Calculations with PBEsol in VASP are run on one candidate at a time to find which of 9 crystals that contain barium has a band gap of 1.80 eV, within 0.07 eV. The candidates are listed below with their mean atomic mass, which is already known.

```
candidate         structure  mean atomic mass (u)
Ba3Be            Cu3Au type                 105.3
BaO               rock salt                  76.7
BaTiO3                 P4mm                  46.6
BaTe              rock salt                 132.5
BaTiO3     cubic perovskite                  46.6
BaS               rock salt                  84.7
BaCu3                P4/mmm                  82.0
CsBa3                 Fm-3m                 136.2
BaTiO3               P4/mmm                  46.6
```

Earlier results for crystals that contain barium show that those with a higher mean atomic mass mostly have a smaller band gap, which guides the choice. A first calculation, for BaCu3, gives 0.00 eV. Below target. Next is BaTiO3 (P4mm), whose mean atomic mass is lower, at 46.6 u. It returns 1.76 eV. Close enough to 1.80 eV, so this crystal is the one looked for.